## The electronic permittivity of crystals that contain bromine: finding a match to a target

With PBEsol in Quantum ESPRESSO 7.5, the electronic permittivity of 11 crystals that contain bromine is calculated in turn to find one within 0.050 of 2.917. Earlier calculations supply the following values of band gap:

```
candidate                   band gap (eV)
BaNa4S2Br2 (P4/mmm)                   2.1
Na6BrClO2 (Fm-3m)                     2.0
AgBr (rock salt)                      0.5
CsSrBr3 (cubic perovskite)            4.2
NaBrF2 (R-3m)                         2.6
Cs2BrF (Heusler)                      4.8
Cs2SnBr3Cl3 (Fmm2)                    1.6
LiBr (zinc blende)                    4.9
Cs2LiBiBr6 (Fm-3m)                    2.8
Cs2NaLaBr4Cl2 (I4/mmm)                4.4
LiBr (CsCl type)                      3.1
```

Among crystals that contain bromine, a larger band gap mostly goes with lower values of electronic permittivity, according to earlier results. The search uses this.

1. The first candidate is LiBr (zinc blende), with an electronic permittivity of 2.840.
2. The value is too low, so Cs2BrF is tried next for its smaller band gap of 4.8 eV. It gives 2.885.

This is the crystal that was looked for, and the search ends.